This section reports on a search among 9 crystals of three elements for one with an effective electron mass of 0.06 mₑ, with a tolerance of 0.01 mₑ. Each candidate is calculated in turn with PBE+D3(BJ) in CP2K.

The minimum direct gap of each candidate is known from earlier calculations and is listed below.

| candidate | structure | minimum direct gap (eV) |
|---|---|---|
| Cd2PbSe3 | I-4m2 | 0.95 |
| LiAlS2 | R3m | 1.66 |
| AlGaO3 | R3m | 1.86 |
| CaMg2Cl6 | C2/m | 5.09 |
| Al4AsP3 | R3m | 2.27 |
| Sn5Se2S8 | P-3m1 | 1.18 |
| GaAlAs2 | R3m | 0.84 |
| MgB2F8 | P-3m1 | 8.07 |
| LaIO | P4/nmm | 3.68 |

Within crystals of three elements, earlier results suggest that the effective electron mass is mostly larger where the minimum direct gap is larger. The candidates are chosen with this in mind.

The first candidate is MgB2F8, whose effective electron mass comes out as 0.66 mₑ.

The result lies above the target. Accordingly, Cd2PbSe3 was selected, whose minimum direct gap of 0.95 eV is smaller. Its calculation yielded 0.25 mₑ.

Since the value exceeds the target, the next candidate was chosen with a smaller minimum direct gap. This is GaAlAs2, at 0.84 eV, and the result was 0.06 mₑ.

This crystal meets the requirement, and the search is accordingly closed.